Finding a crystal of a chosen formation energy among crystals that contain niobium

Target: a formation energy of −0.54 eV/atom, within 0.10 eV/atom, among 9 crystals that contain niobium. Each candidate is calculated in turn with r2SCAN in the unnamed code.

Known volume per atom of the candidates, from previous calculations:

| candidate | structure | volume per atom (Å³) |
|---|---|---|
| Zr4NbO10 | Immm | 10.8 |
| NbVCS | R3m | 12.8 |
| TiTa2NbSi8 | C222 | 14.4 |
| Hf3NbO8 | I-42m | 11.0 |
| Nb2Fe3Mo | R-3m | 13.6 |
| Nb4WMo5 | P4/mmm | 16.5 |
| Hf2NbAlO8 | I-4 | 10.5 |
| Nb2CrSi6 | C222 | 13.7 |
| NbC | WC type | 11.6 |

Previous results for crystals that contain niobium indicate that a larger volume per atom mostly comes with a higher formation energy. Candidates were chosen with this in mind. Hf2NbAlO8 is calculated first. Its formation energy comes out as −3.41 eV/atom. To bring the result up, TiTa2NbSi8 is calculated next, with a larger volume per atom of 14.4 Å³. It gives −0.48 eV/atom. This crystal meets the target. The search was completed in two runs.